We sought, among 12 films that contain europium, a crystal with a maximum atomic spin moment of 6.535 μB, within 0.010 μB. The maximum atomic spin moment was calculated for one candidate at a time with PBEsol in the unnamed code. Earlier calculations provide the mean nearest-neighbour distance for every candidate. These values are collected in the following table.

```
candidate,crystal structure,film,mean nearest-neighbour distance (Å)
EuB6(110),Pm-3m,11.7 Å,1.85
Eu3Y2O5(110),–,"9 Å, Y at the surface",2.35
Eu3Gd2O5(110),–,"9 Å, Gd at the surface",2.37
EuCd2As2(0001),P-3m1,14.2 Å,2.73
EuZn2P2(11-20),P-3m1,6.0 Å,2.47
EuIn2Bi2(10-10),P-3m1,9.2 Å,3.05
EuAl2GaAs(11-20),P3m1,4.2 Å,2.62
Ba2Sr6Eu(10-11),–,"10 Å, Eu at the surface",3.97
EuFe2As2(101),I4/mmm,11.0 Å,2.41
Ce2Eu3O5(110),–,"9 Å, Ce at the surface",2.40
EuMnCoAs2(100),I-4m2,5.9 Å,2.44
EuO(110),rock salt,7.0 Å,2.31
```

The choice of the next candidate draws on earlier results for films that contain europium, in which a larger mean nearest-neighbour distance was mostly accompanied by a larger maximum atomic spin moment.

For EuFe2As2(101), taken first, the result is 6.634 μB. The value lies above the target. The next candidate, EuO(110), has a smaller mean nearest-neighbour distance of 2.31 Å and yields 6.536 μB. This is the crystal sought, identified after two runs.